### Choosing the thickness of a hydrogen-capped film with (110) faces that gives GeSn (zinc blende) a target minimum direct gap

Suppose we need GeSn (zinc blende) with a minimum direct gap of 1.799 eV, within 0.060 eV. Which thickness of a hydrogen-capped film with (110) faces achieves this? Calculations with PBEsol in GPAW will tell. Calculations are available only at the following settings: 4.3, 6.5, 8.6 and 10.8 Å.

At 8.6 Å, the first result is 0.795 eV. So far the value is below the target. A second point at 4.3 Å gives 1.826 eV. That value lies close enough to the target of 1.799 eV, and the search stops after two runs.